The biaxial strain in the (100) plane that gives AlIn2N3 (Cmc2_1) a chosen density

This entry records a search for the biaxial strain in the (100) plane at which AlIn2N3 (Cmc2_1) attains a density of 6.059 g/cm³ to within 0.010 g/cm³, using PET-OMat-S in UPET. For this question the available runs cover -2.4, -1.6, -0.8 and 0 % only.

Starting at 0 %, the calculation gives 5.911 g/cm³.

So far the result is too low. It is known that stretching a crystal usually lowers its density, so −0.8 % is the natural next step, and it gives 5.971 g/cm³.

A straight line through the last two runs reaches the target at about −1.97 %. The nearest available setting is −1.6 %, which gives 6.030 g/cm³.

Since the target has not yet been reached, the search continues in the same direction to −2.4 %, where the result is 6.086 g/cm³.

No available setting reaches the target of 6.059 g/cm³ within the tolerance. It falls between the results of the neighbours −2.4 % and −1.6 %, of which −2.4 %, with 6.086 g/cm³, is the closer. Joining the two results with a straight line puts the target at approximately −2.01 %.